Target: a transverse speed of sound of 2.46 km/s, within 0.20 km/s, for one of 14 crystals of space group C2/m. Calculations are done one at a time with PET-OMat-S in UPET 0.3.1. From previous calculations, the volume per atom of each candidate is listed below.

| candidate | volume per atom (Å³) |
|---|---|
| MnRhSb6 | 25.79 |
| Ge6Te3Se2S | 24.47 |
| CoIr2Ru3 | 13.55 |
| FeNi6 | 10.89 |
| Ti3V3C2N4 | 9.38 |
| TiTa4NbC4 | 12.75 |
| Ti5Al3N8 | 9.24 |
| SnPb5Se3S3 | 28.16 |
| ZrTaNb4N6 | 11.21 |
| Ti2AlN3 | 9.31 |
| NaFeS2O8 | 13.05 |
| Ta4WMo3N8 | 10.48 |
| Li4BrCl3 | 18.01 |
| AgAuPd2 | 16.49 |

For crystals of space group C2/m, earlier results link a larger volume per atom with a lower transverse speed of sound in most cases. Candidates are picked with this in mind.

For SnPb5Se3S3, taken first, the transverse speed of sound is 1.83 km/s. The result is below target. Next comes Ge6Te3Se2S, whose volume per atom is smaller at 24.47 Å³, and it gives 2.36 km/s. This is the crystal that was looked for, so the search stops here.